# Volume per atom among crystals of three elements

Among 9 crystals of three elements, a crystal with a volume per atom within 0.40 Å³ of 17.51 Å³ is sought. Each candidate is calculated in turn with MACE-MPA-0+D3(BJ), using MACE 0.3.16.

The following table lists the mean atomic mass of each candidate, which is already available.

| candidate | mean atomic mass (u) |
|---|---|
| CaSO4 (F-43m) | 22.7 |
| Ga4Se3S (P3m1) | 68.5 |
| WMoS4 (C2/m) | 68.0 |
| AlInSe3 (R32) | 75.7 |
| SiGe3O8 (P3) | 31.2 |
| SiGeO4 (C222_1) | 27.5 |
| CsCuO (Cmcm) | 70.8 |
| ZnBe3O4 (Amm2) | 19.6 |
| ScAgBr4 (P2/m) | 78.7 |

The choice is guided by earlier results for crystals of three elements, in which a higher mean atomic mass mostly coincides with a larger volume per atom.

The search begins with Ga4Se3S. Its volume per atom is 24.20 Å³.

This lies above the target. With its lower mean atomic mass of 31.2 u, SiGe3O8 is calculated next and gives 17.31 Å³.

This crystal satisfies the tolerance and is the one looked for, and the search concludes after two runs.